The task is to find the biaxial strain in the (0001) plane at which C (R-3m) has a strain normal to the plane of 0.294 %, within 0.030 %. The runs use LDA in GPAW 26.7.0. The setting must be one of -2, -1, +1 and +2 %, as no other runs are possible.

The first run, at -2 %, gives -0.368 %. Result of the first run: too low, at an extreme setting. That leaves the settings on one side only. Next: -1 %, which gives -0.167 %. A straight line through the last two runs reaches the target at about +1.3 %. The nearest available setting is +1 %, which gives 0.158 %. Drawing a straight line through the last two results puts the target at about +1.8 %, so +2 % is run next and gives 0.293 %. Here the result meets the target of 0.294 % within the tolerance, and the search is finished.